Share of O replaced by Se required for a target distance to the site's neighbours in SnO2 (rutile)

At which share of O replaced by Se does the distance to the site's neighbours of SnO2 (rutile) come to 2.057 Å, to within 0.020 Å? Calculations with HSE06 in the unnamed plane-wave code are used to find out. Settings other than 0, 3.12, 6.25 and 12.5 % cannot be run.

Run 1 at 6.25 % gives 2.448 Å.
Too high. With a single point the direction is undetermined, so 12.5 % is tried next and gives 2.493 Å.
Direction incorrect. The next run at 3.12 %, on the other side, gives 2.427 Å.
Continuing in the same direction, a run at 0 % gives 2.059 Å.
This meets the target of 2.057 Å within the tolerance, and the search stops here.

All runs are summarised below in the order of execution.

| share replaced (%) | mean distance to neighbours (Å) |
|---|---|
| 6.25 | 2.448 |
| 12.5 | 2.493 |
| 3.12 | 2.427 |
| 0 | 2.059 |